## Screening crystals of three elements for a target bulk modulus

Which of 15 crystals of three elements has a bulk modulus of 66 GPa, within 8 GPa? The candidates are calculated one by one with MACE-MPA-0+D3(BJ) in MACE. The table below gives, for each candidate, the mean nearest-neighbour distance from earlier calculations.

\begin{tabular}{lrr}
\hline
candidate & structure & mean nearest-neighbour distance (Å) \\
\hline
ZrNiGe & half-Heusler & 2.5290 \\
W4MoS10 & Cm & 2.4067 \\
ZnSnSe2 & R3m & 2.5500 \\
Si2PbN4 & Imma & 1.8941 \\
SiGe3C4 & P-43m & 1.9412 \\
Sc4AlN5 & R-3m & 2.1878 \\
Bi4Te3S3 & P2/m & 2.8749 \\
NaCoO2 & R-3m & 2.0532 \\
HfSn2S6 & C2/m & 2.5578 \\
Ga5AsP4 & Cm & 2.3669 \\
Hf3SiO8 & P-43m & 1.9022 \\
ZnCS3 & R-3c & 1.8622 \\
Mg5Zn2O7 & C2/m & 2.1048 \\
Ba2I2O & Cmmm & 3.0338 \\
TlPbI3 & cubic perovskite & 3.3587 \\
\hline
\end{tabular}

The choice is guided by earlier results for crystals of three elements, in which those with a larger mean nearest-neighbour distance mostly have a lower bulk modulus. For Si2PbN4, the first candidate, the calculated bulk modulus is 231 GPa. Since the value is too high, a candidate with a larger mean nearest-neighbour distance follows, namely Bi4Te3S3 with 2.8749 Å. The calculation gives 38 GPa. A straight line through the last two results puts the target at a mean nearest-neighbour distance of about 2.7326 Å. Of those left, HfSn2S6 comes nearest (2.5578 Å), and it gives 46 GPa. The result lies below the target. Moving to a smaller mean nearest-neighbour distance, the next candidate is W4MoS10, at 2.4067 Å, and it gives 62 GPa. The result matches the target of 66 GPa, so this is the crystal that was looked for.